Looking through crystals that contain germanium for a crystal of the right volume per atom

Among 13 crystals that contain germanium, the goal is a volume per atom of 20.8 Å³, within 0.1 Å³. Candidates are calculated individually with Tersoff using LAMMPS 22 Jul 2025. The table below lists the mean atomic mass of each candidate, which is known in advance.

```
candidate  structure  mean atomic mass (u)
Si7Ge             Cm                  33.7
SiGe            Pmm2                  50.4
SiGe              Cc                  50.4
Si3Ge          P-6m2                  39.2
SiGe7             R3                  67.1
SiGe13           R3m                  69.4
Si5Ge2            Cm                  40.8
SiGe15          P3m1                  69.8
SiGe5           Imm2                  65.2
Si7Ge             R3                  33.7
SiGe            C2/c                  50.4
SiGe7             Cm                  67.1
Si3Ge2          R-3m                  45.9
```

Earlier results show that, for crystals that contain germanium, those with a higher mean atomic mass mostly have a larger volume per atom. The choice of candidates follows this.

I started with Si7Ge (Cm), whose volume per atom comes out as 20.3 Å³. That is too low, so the next candidate should have a higher mean atomic mass: Si5Ge2, with 40.8 u. It gives 20.7 Å³. So this is the one, and the search ends after two runs.